The question is at which pressure the lattice parameter c of Li2AgP (P6_3/mmc) reaches 7.522 Å, within 0.020 Å. It is answered by PBE calculations in VASP 6.6.1. No settings other than 0, 1.5, 3 and 4.5 GPa are accessible for the runs.

The first run is made at 0 GPa, and 7.661 Å is obtained. Because pressure usually shortens the lattice parameters, a value that is too high indicates on which side the next setting should lie. The setting 1.5 GPa was taken and yielded 7.561 Å. The direction was right, but the step was too short. A run further on, at 3 GPa, gives 7.472 Å. No available setting gives a result within the tolerance. The target of 7.522 Å lies between the results for the neighbouring settings 1.5 GPa and 3 GPa, but neither result is close enough. The closest is 1.5 GPa, with 7.561 Å. A straight line between the two results reaches 7.522 Å at about 2.2 GPa.